At which strain along [010] under uniaxial stress does the mean nearest-neighbour distance of ZrTaVSi6 (P2) reach 2.559 Å, within 0.002 Å? This section answers the question with PBE calculations in GPAW. Keep in mind that the settings are fixed in advance. Only -0.75, 0, +0.75 and +1.5 % can be used.

As a starting point, we take +0.75 %. The result is 2.573 Å. At this point the value is too high. It is known that stretching a crystal usually moves its atoms apart, so the search moves to −0.75 %. The result there is 2.548 Å. Following a straight line through the last two points, the target should lie near −0.09 %. So the next run is at 0 %, the closest setting, and gives 2.560 Å. With this result close enough to 2.559 Å, the search ends after three runs.